Finding the thickness of a film with (010) faces that gives AlGa2N3 (Imm2) a target band gap

We look for the thickness of a film with (010) faces that brings the band gap of AlGa2N3 (Imm2) to 2.11 eV, allowing a deviation of 0.01 eV. Each run uses PBEsol in VASP. We are restricted to runs at 4.7, 9.5, 14.2 and 18.9 Å.

Starting at 18.9 Å, we obtain 2.15 eV. Next comes 9.5 Å, which gives 2.08 eV. It is chosen because the first run, made at the extreme setting, gave a value that was too high, so only settings on the opposite side are left to try. The target lies between the results at 9.5 Å and 18.9 Å, so the next run is at 14.2 Å, between the two. It gives 2.11 eV. This is within the tolerance of the target, so the search ends here.